Goal: among 11 crystals of space group Cm, find one whose formation energy is -2.47 eV/atom within 0.09 eV/atom. Method: r2SCAN calculations in VASP, one candidate after another.

From earlier calculations, the mean nearest-neighbour distance of every candidate is already known:

| candidate | mean nearest-neighbour distance (Å) |
|---|---|
| YSc4GaN6 | 2.19 |
| Ag4TeSeS4 | 2.62 |
| WMoSi3Ge | 2.60 |
| V3MoO8 | 1.82 |
| SnPb2Te2S | 2.95 |
| Al2SiGeO7 | 1.70 |
| Ga2InBi2As | 2.60 |
| MgCd6Te6Se | 2.78 |
| Ga4Te2SeS3 | 2.37 |
| NbVMoO8 | 1.78 |
| Al4Ga2AsN5 | 1.96 |

Earlier results for crystals of space group Cm show that those with a larger mean nearest-neighbour distance mostly have a higher formation energy. This rule guides the choice of the next candidate.

We start with Al2SiGeO7, which gives -2.82 eV/atom.

The value is short of the target, so a crystal with a larger mean nearest-neighbour distance comes next. For NbVMoO8, with 1.78 Å, the result is -2.46 eV/atom.

This matches the target of -2.47 eV/atom within the tolerance, so this crystal is the one we are looking for.